**Looking through crystals of space group Fddd for a given band gap**

So here's the problem: of 13 crystals of space group Fddd, which one has a band gap of 2.0 eV, to within 0.1 eV? We'll compute the band gap one candidate at a time, with PBEsol in GPAW. We took the structures as relaxed with PBE and then ran the calculations on them.

Here's the mean atomic mass of each candidate, known before we start.

| candidate | mean atomic mass (u) |
|---|---|
| In2Ir | 140.62 |
| InHO | 43.94 |
| TaSi2 | 79.04 |
| InOF | 49.94 |
| InBrO | 70.24 |
| Na2TeO4 | 33.94 |
| Na2SO4 | 20.29 |
| Rb2Pd3Te4 | 111.18 |
| AuHO | 71.33 |
| Na2SeO4 | 26.99 |
| TiSi2 | 34.68 |
| WSi2 | 80.00 |
| Na2PtO3 | 48.18 |

Among crystals of space group Fddd, a higher mean atomic mass has mostly gone with a smaller band gap in earlier results, so we can use the mean atomic mass as a guide.

So we try TiSi2 first, and the band gap is 0.0 eV.

The result is below the target, so we pick a crystal with a lower mean atomic mass, namely Na2SO4 at 20.29 u, and get 4.9 eV.

A straight line through the last two results puts the target at a mean atomic mass of about 28.81 u. Of the crystals left, Na2SeO4 comes nearest with 26.99 u, and it gives 3.3 eV.

Since that's too high, we look for a higher mean atomic mass. For Na2TeO4 the mean atomic mass is 33.94 u, and the result is 2.2 eV.

Think of it as an interval on the number line, from 33.94 u to 34.68 u. That's where the mean atomic mass ought to be, given the results and the rule behind the search. Every untried candidate lies outside it. The nearest point we actually reached is Na2TeO4, at 2.2 eV, so the search ends there.